The biaxial strain in the (001) plane at which the density of SrLi2Ga2 (I4/mmm) reaches 3.597 g/cm³, within 0.008 g/cm³, was determined from SCAN calculations performed with GPAW 26.7.0. Only the settings 0, +1, +2 and +3 % could be sampled in the calculations.

The first calculation, performed at 0 %, yielded 3.643 g/cm³.

The value obtained so far was too high. Since stretching a crystal usually lowers its density, the search moved to +1 %, which gave 3.592 g/cm³.

This result agrees with the target within the tolerance, so that no further runs were required.